Memo: change in volume per atom requirement and candidate selection among point defects in crystals that contain selenium

This memo reports a search among 11 point defects in crystals that contain selenium for one with a change in volume per atom of 3.0 %, to within 0.1 %. Candidates are calculated one after another with rev-vdW-DF2 using VASP.

Known values of the distance to the site's neighbours, from earlier calculations, are as follows.

```
candidate   crystal structure                                           defect  mean distance to neighbours (Å)
HfSn4Se10               P-3m1                                           25% Bi                             2.88
TaWTeSe3                 P3m1                       Sb-doped, cell of 24 atoms                             2.88
MoTeSe                  P-6m2  25% P, −2.4% biaxial strain in the (0001) plane                             2.41
ZrHf3Se5S3                 Cm                       Cl-doped, cell of 24 atoms                             2.66
NbW3SeS7                 P3m1                        I-doped, cell of 48 atoms                             2.81
ZrPt2Se6                P-3m1                        V-doped, cell of 36 atoms                             2.59
TiMoTe2Se2               P3m1                                            25% I                             2.84
Sb4Se3S3                   Pm                                         16.7% As                             2.75
NbWSe2S2                 P3m1                       Mo-doped, cell of 24 atoms                             2.50
MoSnSe4                 P-6m2                       In-doped, cell of 24 atoms                             2.72
GaInSeS                   R3m                        N-doped, cell of 32 atoms                             2.14
```

Within point defects in crystals that contain selenium, the distance to the site's neighbours and the change in volume per atom have tended to rise together: those with a larger distance to the site's neighbours mostly have a larger change in volume per atom. This informs the choice.

1. Run 1: In-doped MoSnSe4, with -0.4 %.
2. Since the result falls short, Sb-doped TaWTeSe3 is chosen for its larger distance to the site's neighbours of 2.88 Å. Result: 3.0 %.

Target of 3.0 % met. This crystal is the one the search was after.